# Control of the pressure to set the density of TaNbSe5 (I4mm)

We determine the pressure at which the density of TaNbSe5 (I4mm) reaches 6.2 g/cm³ within 0.1 g/cm³, using PBEsol calculations in VASP. Calculations are available only at the following settings: 0, 2, 4, 6 and 8 GPa.

At 0 GPa, the initial calculation yields 4.1 g/cm³.

It is known that pressure raises the density. As the value so far is too low, the search moves to 4 GPa, which gives 4.6 g/cm³.

Proceeding in the same direction to 8 GPa gives 6.5 g/cm³.

The target lies between the results at 4 GPa and 8 GPa. So the next run is at 6 GPa, between them. It gives 6.2 g/cm³.

This agrees with the target within the tolerance. The search ends after four runs.